Thickness of a film with (10-10) faces as a means of fixing the mean nearest-neighbour distance of Ti (P6/mmm)

For Ti (P6/mmm), the thickness of a film with (10-10) faces is sought that gives a mean nearest-neighbour distance of 2.7237 Å, with a tolerance of 0.0009 Å. All runs use MEAM in LAMMPS. No setting other than 6.6, 10.6, 14.5 and 18.5 Å can be used in the runs.

At 6.6 Å the first result is 2.7090 Å.

Since the result at the extreme setting was already too low, the search continues on the one remaining side with 14.5 Å, which gives 2.7238 Å.

With this result inside the tolerance, the search is concluded.